At what biaxial strain in its plane does the film height of Zn2BrN (single layer) come to 3.671 Å, within a tolerance of 0.005 Å? This is settled by calculations at the PBE level in VASP 6.6.1. Calculations are, however, available only at -2, -1, 0, +1 and +2 %, so the answer must be drawn from these settings alone.

Starting at -1 %, one obtains 3.694 Å.
To learn how the value responds, a second calculation is carried out at +1 %, the first having come out too high. It yields 3.647 Å.
A linear estimate from the last two points places the target near 0.0 %, so the next run is at 0 %, the closest setting available. It gives 3.670 Å.
The search ends at 0 %, which gives 3.670 Å and thus meets the target of 3.671 Å. It required three runs.